### Thickness of a film with (11-20) faces and the ionisation energy of In3AsP2 (P3m1): locating a target value

Find the thickness of a film with (11-20) faces for which the ionisation energy of In3AsP2 (P3m1) equals 5.257 eV, within 0.003 eV. The calculations use LDA and run in CP2K. Structure relaxation was done earlier, with PBEsol. The runs can be done at 4.2, 6.3, 8.4 and 10.5 Å. No other settings are possible.

The first run is at 4.2 Å. It gives 5.436 eV. Since the first run sits at the end of the range and gives a value that is too high, only one direction is open. We try 8.4 Å. This gives 5.247 eV. The results at 4.2 Å and 8.4 Å lie on either side of the target. We try 6.3 Å, which lies between them. The result is 5.255 eV. This is within the tolerance, so the search ends.